Target: a minimum direct gap of 1.817 eV (tolerance 0.070 eV) for Si3Sn (Pmn2_1), adjusted through the thickness of a hydrogen-capped film with (100) faces. Method: GLLB-SC, GPAW. Structural relaxation was carried out beforehand with r2SCAN. The computed settings are restricted to 4, 6, 8.1 and 10.1 Å.

The initial calculation at 4 Å yields 3.060 eV. A value that is too high at the very end of the range leaves only the settings on one side to be tried, and the search accordingly moved to 8.1 Å, where the result was 1.843 eV. This is within the tolerance, and the search ends after two runs.